# Maximum zone-centre phonon frequency without LO shift of ZnSiN2 (R3m) as a function of biaxial strain in the (0001) plane

Target: a maximum zone-centre phonon frequency without LO shift of 970.2 cm⁻¹ for ZnSiN2 (R3m), to within 2.0 cm⁻¹. Variable: biaxial strain in the (0001) plane. Calculations: PBE, GPAW. Calculations are available only at -1.6, -0.8, 0, +0.8 and +1.6 %.

An initial calculation at +0.8 % gives 977.5 cm⁻¹. Too high, and with a single point the direction is undetermined. A second run at 0 % yields 986.2 cm⁻¹.

A straight line through the last two runs reaches the target at about +1.47 %. The nearest available setting is +1.6 %, which gives 969.4 cm⁻¹. This meets the target within the tolerance. No further runs were made.

All runs described above are listed below in the order in which they were carried out.

| strain (%) | max. phonon at Γ, no LO shift (cm⁻¹) |
|---|---|
| 0.8 | 977.5 |
| 0 | 986.2 |
| 1.6 | 969.4 |